Mean nearest-neighbour distance of Li5NCl2 (R-3m) as a function of pressure

The question is at which pressure the mean nearest-neighbour distance of Li5NCl2 (R-3m) reaches 2.12 Å, within 0.01 Å. We answer it with PET-MAD-S 1.6+D3(BJ) calculations in UPET 0.3.1. Keep in mind that the calculations are available at 0, 3, 6 and 12 GPa and at no other settings.

A first calculation at 0 GPa returns 2.17 Å.

The current value is too high, and pressure usually brings the atoms closer together. This points to 3 GPa as the next setting. The run gives 2.12 Å.

This falls inside the tolerance, so no further runs are needed. In total the search took two runs.